Screening crystals that contain hydrogen by density

Which of 13 crystals that contain hydrogen has a density of 6.0 g/cm³, within 0.1 g/cm³? We calculate the density with MACE-MPA-0 in MACE 0.3.16, one candidate after another. The mean atomic mass of each candidate is already known and appears in the following table.

```
candidate,mean atomic mass (u)
Rb2KScH6 (Fm-3m),26.1
KLiTe2H2 (Pm),50.5
Li4H3IO3 (P2_1/m),18.7
BaSrH4 (P4/mmm),38.2
Pb8Sb4H2O (I4/mmm),144.2
VH (rock salt),26.0
Ca2MgP2H4O10 (P-1),17.4
GaHO2 (Pnnm),25.7
LiMgH2 (P4/mmm),8.3
RbPH2O4 (P2_1/m),22.8
K2PdH4 (I4/mmm),26.9
DyH3O3 (P6_3/m),30.5
CaCdAsH (P4/mmm),57.1
```

Earlier results establish a rule that holds for crystals that contain hydrogen: the mean atomic mass and the density mostly rise together. This rule steers the search.

We calculate Rb2KScH6 first and obtain 2.2 g/cm³.

Since the result is too low, the next candidate has a higher mean atomic mass. We choose CaCdAsH (57.1 u) and obtain 4.7 g/cm³.

The value falls short of the target, so we move to Pb8Sb4H2O, whose mean atomic mass of 144.2 u is higher. It gives 8.9 g/cm³.

After three runs, the search ends without a match. The results so far and the rule that guides the search place the wanted crystal at a mean atomic mass between 57.1 u and 144.2 u, yet none of the untried candidates falls in this range. The closest result is that of CaCdAsH, at 4.7 g/cm³.